Crystals of space group I4/mcm: which one has the wanted formation energy

The question is which of 14 crystals of space group I4/mcm has a formation energy of -1.08 eV/atom, within 0.10 eV/atom. The formation energy is calculated with SevenNet-l3i5 in SevenNet 0.13.0, one candidate at a time. Previously calculated values of the mean nearest-neighbour distance are shown below. Each row is one candidate.

| candidate | mean nearest-neighbour distance (Å) |
|---|---|
| Hf2Ni | 2.690 |
| AgAuF4 | 2.083 |
| LaAlO3 | 2.043 |
| NiSi2 | 2.365 |
| Tl3SeO4F | 2.192 |
| SrNbO3 | 2.183 |
| YAlO3 | 1.984 |
| Al5Ru | 2.570 |
| FePb2 | 2.891 |
| Ba3SiO5 | 2.141 |
| SrSnO3 | 2.189 |
| In2Ni | 2.725 |
| CaOsO3 | 2.070 |
| ScAlO3 | 1.924 |

The choice of candidate relies on earlier results for crystals of space group I4/mcm. In those results, the formation energy is mostly higher where the mean nearest-neighbour distance is larger.

First, SrSnO3 is calculated. It gives -2.21 eV/atom. The value is too low. The next crystal, NiSi2, has a larger mean nearest-neighbour distance of 2.365 Å. The result is -0.25 eV/atom. A straight line through the last two results puts the target at a mean nearest-neighbour distance of about 2.290 Å. Of the crystals left, Tl3SeO4F comes nearest, with 2.192 Å. It gives -1.03 eV/atom. This matches the target of -1.08 eV/atom within the tolerance. The search ends with this crystal.